### Tuning the density of Ga3AsP2 (Cc) through the share of Ga replaced by In

To find the share of Ga replaced by In at which Ga3AsP2 (Cc) attains a density of 5.030 g/cm³, within 0.020 g/cm³, we performed a series of PBEsol calculations with the unnamed plane-wave code. Since runs are possible only at 0, 33.3, 66.7, 83.3 and 100 %, the answer is restricted to these values.

The search started from 0 %, which gives a value of 4.581 g/cm³.

With the first run at the edge of the range giving too low a value, the search could continue in one direction only, and the run at 33.3 % then gave 4.805 g/cm³.

From a linear estimate through the previous two runs, the target should lie at about 67 %. The closest setting that can be used is 66.7 %, and it gives 4.964 g/cm³.

Drawing a straight line through the last two points suggests that the target is reached at roughly 81 %. At the nearest available setting, 83.3 %, the calculation yields 5.019 g/cm³.

The result is thus within the tolerance, and the search concluded after four runs in total.

The table below lists all of the runs described above in the order in which they were performed.

```
share replaced (%)  density (g/cm³)
0                             4.581
33.3                          4.805
66.7                          4.964
83.3                          5.019
```